We search 14 crystals that contain sodium for one with an elastic constant C11 of 102.57 GPa, within 5.00 GPa, and calculate the elastic constant C11 with PBEsol in VASP for one candidate at a time. Earlier calculations give the mean nearest-neighbour distance for each candidate, as the table lists.

| candidate | structure | mean nearest-neighbour distance (Å) |
|---|---|---|
| NaMgSb | P4/nmm | 2.980 |
| NaNbSe2 | P6_3/mmc | 2.684 |
| NaBiO3 | R3c | 2.141 |
| NaLi2P | Heusler | 2.687 |
| NaScSe2 | R-3m | 2.766 |
| BaNaAs | P-6m2 | 3.050 |
| NaGaTe2 | I-42d | 2.737 |
| Na3AuO | Pm-3m | 2.462 |
| NaAlSe2 | I-42d | 2.516 |
| Na2AuSn | F-43m | 3.009 |
| NaLiZn3Te4 | P-43m | 2.677 |
| NaLiS | P6_3/mmc | 2.567 |
| Na2Zn2SeC | P4mm | 2.448 |
| NaLiLu2O4 | I-4m2 | 2.208 |

The search relies on earlier results for crystals that contain sodium, in which a larger mean nearest-neighbour distance mostly comes with a lower elastic constant C11.

1. Our first calculation, for NaLiS, yields an elastic constant C11 of 85.63 GPa.
2. The last value lies below the target, so the next candidate needs a smaller mean nearest-neighbour distance. We choose NaAlSe2 (2.516 Å), which gives 67.17 GPa.
3. Against the rule of thumb, NaAlSe2 takes us further from the target. The mean nearest-neighbour distance is clearly not all that counts, and we go on. To bring the value up, we take Na2Zn2SeC, a crystal with a smaller mean nearest-neighbour distance of 2.448 Å. The result is 99.42 GPa.

The result identifies this crystal as the one sought, which completes the search.